In this part we want to find which of 12 crystals of three elements has a Young's modulus of 33.90 GPa, within 8.00 GPa. The Young's modulus is calculated for one candidate at a time with PET-OMat-S+D3(BJ) in UPET.

Earlier calculations give us the volume per atom of each candidate, listed in the following table.

```
candidate         volume per atom (Å³)
Ga3AlAs4 (P-43m)                  22.9
Ca6GeO8 (Fm-3m)                   13.9
Mg4Te3Se (P3m1)                   31.1
NbGaC2 (P6_3mc)                   13.5
GaInAs2 (P3m1)                    25.8
Si5GeN8 (I-4)                      9.9
Mg5Te4Se (I-4)                    31.4
YScN2 (R3m)                       16.1
LiAgCl2 (R3m)                     22.6
W2TeSe3 (Pmc2_1)                  21.3
ZnSiN2 (R3m)                      10.5
TiBrCl (P4/nmm)                   21.7
```

Earlier results for crystals of three elements show that those with a larger volume per atom mostly have a lower Young's modulus. We used this to guide which candidate to try. We started with NbGaC2, which gives 134.53 GPa. The result is too high. W2TeSe3, with a volume per atom of 21.3 Å³, is a candidate with a larger volume per atom, and it gives 81.71 GPa. The value is above the target, so we picked GaInAs2, which has a larger volume per atom (25.8 Å³). Its result is 76.01 GPa. Since this is too high, the next candidate should have a larger volume per atom. We chose Mg4Te3Se (31.1 Å³) and got 29.74 GPa. That is close enough, so this is the one.